Target: a strain normal to the plane of -1.58 % (tolerance 0.20 %) for GaAlP2 (P-4m2), adjusted through the biaxial strain in the (001) plane. Method: PBEsol, VASP 6.6.1. The computed settings are restricted to -2, -1, +1 and +2 %.

A first run was made at -1 %. It gives 0.96 %. The value obtained so far is too high, and a crystal that is stretched in a plane usually gets thinner across it. The search therefore moved to +1 %, where the result is -0.98 %. A straight line through the last two runs reaches the target at about +1.6 %. The nearest available setting is +2 %, which gives -1.98 %. Neither +1 % nor +2 %, which are neighbouring settings, gives a result within the tolerance of the target, although the target of -1.58 % lies between their results. The closer of the two is +2 %, at -1.98 %. The target would be reached at about +1.6 % on a straight line between them.